Task: find the pressure at which Sr2Al5Ga3 (P2) has a lattice parameter a of 6.2394 Å, give or take 0.0080 Å. Each run uses PET-OMat-S in UPET 0.3.1. Only a fixed set of settings is allowed: 0, 1, 2, 3 and 4 GPa.

Run one, at 3 GPa, returns 6.1619 Å.
The current value is too low. It is known that pressure usually shortens the lattice parameters. This points towards 2 GPa, which gives 6.2001 Å.
On a straight line through the last two results, the target lies at about 1.0 GPa. At 1 GPa, the nearest available setting, we get 6.2423 Å.
That lies within the tolerance. The search is complete after three runs.